The search covers 15 crystals of space group Cm. The goal is a band gap of 2.17 eV, within 0.09 eV. One by one, candidates get a PBE calculation in the unnamed code.

Earlier calculations supply one number per candidate: its mean nearest-neighbour distance. The table gives these numbers.

```
candidate	mean nearest-neighbour distance (Å)
Ge2Pb2C	2.34
AlGa2InO6	1.87
Hf5Nb	3.07
ZnCdGe2O4	1.97
AlWN2	2.05
Mg3Cd2Te3Se2	2.69
ScAl2Ga2InN6	1.96
NbVN2	2.12
ZrTi3Si8	2.51
AlIn3B2P6	2.19
Al4GaBN6	1.80
Al2Ga2AsN3	2.01
MgZnO2	1.99
MoSi3C4	1.91
YAl3Ga2N6	1.94
```

Among crystals of space group Cm, a larger mean nearest-neighbour distance mostly goes with a smaller band gap, according to earlier results. The search uses this to pick the next candidate. First up is Ge2Pb2C, with a band gap of 0.00 eV. Too low. Al4GaBN6 has a smaller mean nearest-neighbour distance, namely 1.80 Å, so it comes next. It gives 3.72 eV. A linear estimate points to a mean nearest-neighbour distance near 2.02 Å. The nearest remaining candidate is Al2Ga2AsN3, with 2.01 Å. Its result is 0.00 eV. A linear estimate puts the ideal mean nearest-neighbour distance at about 1.89 Å. Among those left, AlGa2InO6 is nearest with 1.87 Å. It gives 2.15 eV. So the search has found its crystal. It took four runs.